# The biaxial strain in the (001) plane at which AlGaCu2O4 (Imm2) reaches a given mean nearest-neighbour distance

We seek the biaxial strain in the (001) plane at which AlGaCu2O4 (Imm2) has a mean nearest-neighbour distance of 1.888 Å, to within 0.001 Å, and determine it with PET-OMat-S calculations in UPET. Only a discrete set of settings can be examined here, namely -1, -0.5, 0, +0.5 and +1 %.

A first calculation at 0 % yields 1.895 Å. The value so far is too high. Since stretching a crystal usually moves its atoms apart, the next setting lies on the side that corrects this, and it is -0.5 %. It gives 1.888 Å. The result meets the target of 1.888 Å within the tolerance, which ends the search after two runs.